The search covers 10 crystals of space group Pmn2_1 that contain germanium and looks for a transverse speed of sound of 2.9 km/s within 0.1 km/s. Each candidate is calculated in turn with PET-OMat-S in UPET 0.3.1. Earlier calculations give the volume per atom of each candidate:

| candidate | volume per atom (Å³) |
|---|---|
| CoNiSiGe | 12.7 |
| NiIrSiGe | 14.3 |
| Ni4SiGe3 | 13.3 |
| CoPdGe2 | 14.9 |
| Pd2GePb | 19.3 |
| Pd2SiGe | 15.8 |
| Sr2Ca2GeSn | 33.2 |
| FeNiGe2 | 13.4 |
| Ni2SiGe | 12.9 |
| TiVNiGe | 13.9 |

Within crystals of space group Pmn2_1 that contain germanium, candidates with a larger volume per atom have mostly shown a lower transverse speed of sound in earlier results, which directs the selection. Starting with TiVNiGe, the result is 2.6 km/s. Next, with a smaller volume per atom: CoNiSiGe (12.7 Å³), giving 3.1 km/s. To lower the result, FeNiGe2 is tried, with a larger volume per atom of 13.4 Å³. It gives 2.8 km/s. This crystal is the one sought, and the search ends.